## The mean nearest-neighbour distance across crystals that contain tantalum and the choice of a candidate

Which of 11 crystals that contain tantalum has a mean nearest-neighbour distance of 2.1945 Å, to within 0.0300 Å? To answer this, the mean nearest-neighbour distance is calculated candidate by candidate with r2SCAN, using VASP. Already available for every candidate is the mean atomic mass, listed in the following table.

| candidate | mean atomic mass (u) |
|---|---|
| TaW2C (R-3m) | 140.2 |
| Lu2TaNbO8 (I-4m2) | 62.6 |
| TaNbN2 (P-6) | 75.5 |
| TaPd3 (Cu3Au type) | 125.1 |
| Cs2Ta2Se3S3 (P3m1) | 96.1 |
| HfTa3 (P-6m2) | 180.3 |
| HfTaNbC3 (Imm2) | 81.4 |
| Ti2TaNbC4 (R3m) | 52.2 |
| Ta3Mo4 (C2/m) | 132.4 |
| TaWN2 (Pmm2) | 98.2 |
| TiTaNb2O8 (Pmmm) | 45.2 |

In earlier results for crystals that contain tantalum, those with a higher mean atomic mass have mostly shown a larger mean nearest-neighbour distance too, and the selection of candidates relies on this. As the first candidate we take Lu2TaNbO8. Its mean nearest-neighbour distance comes out at 1.9094 Å. This is too low, so the next candidate should have a higher mean atomic mass. We choose TaWN2, whose mean atomic mass is 98.2 u, and obtain 2.2083 Å. Since the value falls inside the tolerance, the search ends here with this crystal as the one sought.